## Finding the pressure at which Nb (bcc) reaches a target change in volume per atom

The question here is at which pressure the change in volume per atom of Nb (bcc) reaches -4.44 %, within 0.20 %. Calculations with PBEsol in Quantum ESPRESSO are used to answer it. Only the settings 3, 6, 9 and 12 GPa were available for the runs.

The first run, at 6 GPa, gives -3.02 %.

This is too high, and a single run does not show which way to go, so a second run is made at 9 GPa. It gives -4.39 %.

The tolerance is satisfied at this point, which concludes the search.